Search among crystals of four elements for a given volume per atom

Among 9 crystals of four elements, which one reaches a volume per atom of 10.39 Å³ within 0.60 Å³? PET-MAD-S 1.6 calculations in UPET 0.3.1 test one candidate at a time.

The mean atomic mass of each candidate is already known:

| candidate | structure | mean atomic mass (u) |
|---|---|---|
| HfSi2Ge3N8 | C2 | 40 |
| Mg2BeCd4Se7 | R3m | 76 |
| CuPb4Se4S4 | R3m | 103 |
| Co2PdPbO4 | P2/m | 62 |
| CsSnIBr2 | Amm2 | 108 |
| NaLiSi4N6 | Cm | 19 |
| NiCuAgSn | F-43m | 87 |
| Zn2BeSeS2 | Imm2 | 47 |
| YAlGa2N4 | I-4m2 | 39 |

The search is guided by a trend seen in earlier results for crystals of four elements: where the mean atomic mass is higher, the volume per atom is mostly larger as well.

Starting with CsSnIBr2, the result is 42.24 Å³. This is too high, so the next candidate has a lower mean atomic mass: NaLiSi4N6, at 19 u. It gives 10.17 Å³. Its result meets the target of 10.39 Å³ within the tolerance, and the search among the crystals ends.